I wanted to know at which share of Al replaced by Ga the formation energy of Al3InO6 (R3) reaches -2.4049 eV/atom, within 0.0400 eV/atom. I answered this with calculations using PBEsol in Quantum ESPRESSO. The answer has to come from runs at 0, 33.3, 66.7 and 100 %, as I cannot run at any other setting.

The first run, at 0 %, gives -2.6967 eV/atom. My first run used a setting at one end of the range, and its value came out too low. That leaves only the settings on one side, so I ran 66.7 % next. It gives -2.1268 eV/atom. A straight line through the two latest runs points to about 34 %. The nearest available setting is 33.3 %, where I obtained -2.4015 eV/atom. That result lies close enough to the target of -2.4049 eV/atom, and the search stops after three runs.